# A wanted density of states near the Fermi level among films that contain titanium

Goal: a density of states near the Fermi level of 1.117 states/eV per atom, with a tolerance of 0.040 states/eV per atom. Candidates: 11 films that contain titanium. Method: PBEsol in SIESTA, one crystal per run. For each candidate, earlier calculations have already given the mean nearest-neighbour distance:

```json
[
  {"candidate": "Ti3CN2(001)", "crystal structure": "I4/mmm", "film": "12.7 Å", "mean nearest-neighbour distance (Å)": 2.084},
  {"candidate": "TiCu(001)", "crystal structure": "P4/nmm", "film": "11.8 Å", "mean nearest-neighbour distance (Å)": 2.550},
  {"candidate": "Ti3AlGaSn(001)", "crystal structure": "–", "film": "14 Å, Sn at the surface", "mean nearest-neighbour distance (Å)": 2.751},
  {"candidate": "HfTi2(100)", "crystal structure": "–", "film": "7 Å, Ti at the surface", "mean nearest-neighbour distance (Å)": 2.788},
  {"candidate": "TiVSi4(010)", "crystal structure": "Amm2", "film": "7.0 Å", "mean nearest-neighbour distance (Å)": 2.452},
  {"candidate": "ZrTiNi2(010)", "crystal structure": "–", "film": "10 Å, Ti at the surface", "mean nearest-neighbour distance (Å)": 2.493},
  {"candidate": "TiSi(010)", "crystal structure": "Pnma", "film": "5.5 Å", "mean nearest-neighbour distance (Å)": 2.442},
  {"candidate": "Hf3Ti2Nb4(100)", "crystal structure": "–", "film": "7 Å, Nb at the surface", "mean nearest-neighbour distance (Å)": 2.761},
  {"candidate": "TiBeB(11-20)", "crystal structure": "P-6m2", "film": "6.6 Å", "mean nearest-neighbour distance (Å)": 2.005},
  {"candidate": "TiGaSb(100)", "crystal structure": "Fdd2", "film": "3.9 Å", "mean nearest-neighbour distance (Å)": 2.625},
  {"candidate": "TiN(110)", "crystal structure": "rock salt", "film": "7.5 Å", "mean nearest-neighbour distance (Å)": 2.020}
]
```

Earlier results for films that contain titanium show that a larger mean nearest-neighbour distance mostly goes with a higher density of states near the Fermi level. This guides the choice.

A first run on TiBeB(11-20) returns a density of states near the Fermi level of 0.796 states/eV per atom. Too low. A crystal with a larger mean nearest-neighbour distance comes next: Ti3CN2(001), at 2.084 Å. It gives 0.352 states/eV per atom. The rule of thumb fails for Ti3CN2(001), whose result drifted from the target. More than mean nearest-neighbour distance is at work. To bring the value up, the next candidate has a larger mean nearest-neighbour distance: TiCu(001) (2.550 Å). It returns 1.096 states/eV per atom. The search ends here, after three runs. This crystal is the one sought.